Calculations with PBEsol in SIESTA are used to find the strain along [001] under uniaxial stress at which BaSrHfTiO6 (Pmmm) has a volume per atom of 13.237 Å³, to within 0.010 Å³. No settings other than -1.5, -0.75, 0, +0.75 and +1.5 % were considered in the runs.

The search is started at 0 %, which gives 13.131 Å³.

It is known that stretching a crystal usually gives it more volume. As the current value is too low, +1.5 % is run next and gives 13.236 Å³. This is within the tolerance, and the search is ended.